I sought the strain along [11-20] under uniaxial stress at which the uniaxial stress of Ge (P6_3/mmc) reaches 0.661 GPa within 0.100 GPa, using PBEsol calculations in VASP. Calculations can be carried out only at the following settings: -1, -0.5, +0.5 and +1 %.

I began at +1 % and obtained 1.200 GPa. Given that more stretching needs more tensile stress, and that the value so far was too high, the appropriate next setting was -0.5 %. At this setting I found -0.651 GPa. The last two runs, joined by a straight line, point to about +0.56 %. At +0.5 %, the closest available setting, I obtained 0.629 GPa. With this value inside the tolerance, I stopped the search after three runs in total.